A mean nearest-neighbour distance of 2.4931 Å, within 0.0008 Å, is targeted for TiSi (Pnma) by varying the strain along [010] under uniaxial stress. All runs were made in UPET with PET-OMat-S. The available settings are limited to -1, 0, +1 and +2 %.

Starting at 0 %, the result is 2.4872 Å.

The value so far is too low. Since stretching a crystal usually moves its atoms apart, the next run uses +1 %, which gives 2.4926 Å. The target of 2.4931 Å is thus met within tolerance, and the search stops here.